Which biaxial strain in the (001) plane gives AlSb (zinc blende) the maximum zone-centre phonon frequency without LO shift we want?

The task is to find the biaxial strain in the (001) plane at which AlSb (zinc blende) has a maximum zone-centre phonon frequency without LO shift of 322.0 cm⁻¹, within 0.9 cm⁻¹, using r2SCAN calculations in VASP. The calculations can only be run at a fixed set of settings: -3.6, -2.4, -1.2 and 0 %.

The search opens at 0 %, with a result of 315.6 cm⁻¹.

With the first run at a limit of the range and its value too low, the remaining candidates all lie on one side. Trying −1.2 % next gives 321.6 cm⁻¹. This lands close enough to the target of 322.0 cm⁻¹, and the search stops there.